**Screening crystals of three elements for a given transverse speed of sound**

Which of 10 crystals of three elements has a transverse speed of sound of 3.2 km/s, within 0.1 km/s? I calculate the transverse speed of sound one candidate at a time with r2SCAN in VASP. The table shows the mean atomic mass, which is known for all candidates.

| candidate | mean atomic mass (u) |
|---|---|
| LaCdHg2 (Heusler) | 163 |
| CoPdO2 (R-3m) | 49 |
| Ga4As3P (Pmm2) | 67 |
| Al4SbAs3 (Pmm2) | 57 |
| YPtSb (half-Heusler) | 135 |
| Nb4CN3 (Pm-3m) | 53 |
| Cs2PtCl6 (Fm-3m) | 75 |
| CsHgSb (P6_3/mmc) | 152 |
| In2CdSe4 (spinel) | 94 |
| CsPbBr3 (cubic perovskite) | 116 |

I rely on a trend from earlier results for crystals of three elements: those whose mean atomic mass is higher mostly have a transverse speed of sound that is lower.

First, YPtSb: 2.4 km/s.

Too low. I pick In2CdSe4, with a lower mean atomic mass of 94 u, and get 1.8 km/s.

For In2CdSe4, the value went the wrong way, which shows that the mean atomic mass is only part of the picture. Since the value falls short, I move to a lower mean atomic mass and choose CoPdO2 (49 u). The result is 3.4 km/s.

Above the target, so the next candidate should have a higher mean atomic mass. Al4SbAs3, at 57 u, gives 3.3 km/s.

This is the crystal I was looking for, so the search ends here.